This search targets a density of states near the Fermi level of 0.24 states/eV per atom, within 0.02 states/eV per atom, among 10 crystals of space group Pmmm that contain platinum. Each candidate is calculated separately with LDA (VWN) in FLEUR. The crystal structures were relaxed beforehand with PBEsol.

The table lists each candidate with its known mean atomic mass.

| candidate | mean atomic mass (u) |
|---|---|
| NiPtMo2 | 111 |
| Al4NiCu2Pt | 61 |
| CoNiPt2 | 127 |
| FeCoNiPt | 92 |
| FeNiPdPt | 104 |
| Co2NiPt | 93 |
| Fe2NiPt | 91 |
| Mn2NiPt | 91 |
| CoAgPtRu | 116 |
| FeNi2Pt | 92 |

Prior data on crystals of space group Pmmm that contain platinum link a higher mean atomic mass with a higher density of states near the Fermi level in most cases. This relation directs the search.

First, FeNi2Pt is calculated, yielding 1.14 states/eV per atom.

The result exceeds the target. We turn to Al4NiCu2Pt, whose mean atomic mass is lower at 61 u, and obtain 0.25 states/eV per atom.

This crystal meets the target of 0.24 states/eV per atom within the tolerance, so the search stops here.